**A search through crystals of space group Imm2 for a given mean nearest-neighbour distance**

This search aims to find which of 15 crystals of space group Imm2 reaches a mean nearest-neighbour distance of 2.746 Å, to within 0.030 Å. The calculations use PBE in VASP, one crystal after another.

The table below lists the mean atomic mass of each candidate, which is already known.

```
candidate      mean atomic mass (u)
CaZn2TeS2                        60
TiNbMoN3                         46
Li4NbBi2SbO12                    43
HfMoN2                           76
TiTaS2                           73
Fe2Co2Ni                         58
GaIn2B2Sb5                       93
In5AsN4                          71
Y2Sc3In2N7                       46
GeSn8C                          103
TiMoN2                           43
ScAlInN3                         38
La2AlPtGe2                      108
MgZn6O7                          38
Ti2W2CN                          82
```

Among crystals of space group Imm2, the mean atomic mass and the mean nearest-neighbour distance tend to rise together in earlier results, so a higher mean atomic mass points to a larger mean nearest-neighbour distance. This helps decide where to look.

The calculation begins with HfMoN2 and returns 2.211 Å.

Since the value is below the target, the search moves to a crystal with a higher mean atomic mass, namely La2AlPtGe2 (108 u), which gives 2.752 Å.

That is within the tolerance, so this crystal is the one the search was looking for, found after two runs.